For ZnAlGaS4 (I-4), which biaxial strain in the (001) plane gives an in-plane stress of -1.47 GPa, within 0.20 GPa? Each run is an r2SCAN calculation in VASP 6.6.1. The calculations can be done at -2.4, -1.2, +1.2 and +2.4 % and at no other setting.

The search begins at +1.2 %, with a result of 0.79 GPa. Because more stretching needs more tensile stress and the current value is too high, the next setting to try is -2.4 %. This yields -1.93 GPa. The target falls between the runs at -2.4 % and +1.2 %. Next: -1.2 %, with -0.91 GPa. The target of -1.47 GPa sits between two neighbouring settings, -2.4 % and -1.2 %. Neither result is within the tolerance. The best available choice is -2.4 %, which gives -1.93 GPa. A linear estimate places the target at about -1.9 %.

The runs described so far are listed below in order.

```
strain (%)	in-plane stress (GPa)
1.2	0.79
-2.4	-1.93
-1.2	-0.91
```